# A target density among crystals that contain phosphorus

Among 13 crystals that contain phosphorus, the aim is to find one with a density of 4.513 g/cm³, within 0.100 g/cm³, by calculating the density with AM05 in VASP for one candidate after another. Already known for each candidate is the mean atomic mass, given in the following table.

| candidate | structure | mean atomic mass (u) |
|---|---|---|
| Al3InSb2AsP | Cm | 68.15 |
| InPS4 | I-4 | 45.67 |
| MoP | WC type | 63.46 |
| ZnGeP2 | I-42d | 49.99 |
| Al4In4Sb3AsP4 | R3m | 70.71 |
| AlGaPN | Pmm2 | 35.42 |
| AlGaInP3 | P3m1 | 50.74 |
| RuP2 | Pnnm | 54.34 |
| Al2AsP | P-4m2 | 39.96 |
| B2PN | P3m1 | 16.65 |
| Ca3Ag3AsP2 | P-62m | 64.52 |
| In5Sb4P | R3m | 109.21 |
| GaInP2 | P-4m2 | 61.62 |

For crystals that contain phosphorus, earlier results indicate that the density is mostly higher where the mean atomic mass is higher. The search uses this as a guide.

To begin with, In5Sb4P is calculated and yields 5.495 g/cm³. Since the result is too high, the next candidate has a lower mean atomic mass. This is Al4In4Sb3AsP4, at 70.71 u, and it gives 4.425 g/cm³. With 4.425 g/cm³, Al4In4Sb3AsP4 meets the target, after two runs.